Here the task is to tune the biaxial strain in the (11-20) plane until the density of ZrHfPb2O6 (R3m) is 8.965 g/cm³, within 0.020 g/cm³. The runs are done with SevenNet-l3i5+D3(BJ) in SevenNet. The settings you can choose from are -1.2, 0, +1.2 and +2.4 %, and nothing in between can be run.

At 0 %, the first calculation gives 8.838 g/cm³. We move to −1.2 %, since the value so far is too low and stretching a crystal usually lowers its density. This run gives 8.968 g/cm³. The result is within the tolerance, and the search is finished after two runs.